The minimum direct gap of Sc2GaInCd2O8 (C2/m) depends on the biaxial strain in the (010) plane. Which biaxial strain in the (010) plane gives 1.752 eV, within 0.005 eV? WC calculations in GPAW are used to find out. Geometries were not relaxed here. They were taken from a relaxation with PBE. Runs are available only at -3, -2, -1 and 0 %.

First run: 0 %, giving 1.794 eV. First run: extreme setting, value too high. Remaining settings lie on one side. Run at -2 % gives 1.752 eV. That is close enough to 1.752 eV. Search done after two runs.